The minimum direct gap of CdGeSn2O4 (Cm) should come to 0.87 eV, within 0.01 eV. I searched for the pressure that does this, using rSCAN in GPAW 26.7.0. I didn't relax the structures with the method used here. They had been relaxed with rev-vdW-DF2 beforehand. The calculations can only be done at 0, 1.5, 3 and 4.5 GPa, so those are the values to pick from.

First I tried 0 GPa. The result was 0.78 eV. Since the first setting sits at the edge of the range and fell short, only one direction is open. I ran 1.5 GPa next. The result is 0.87 eV. This lies within the tolerance of the target. The search took two runs.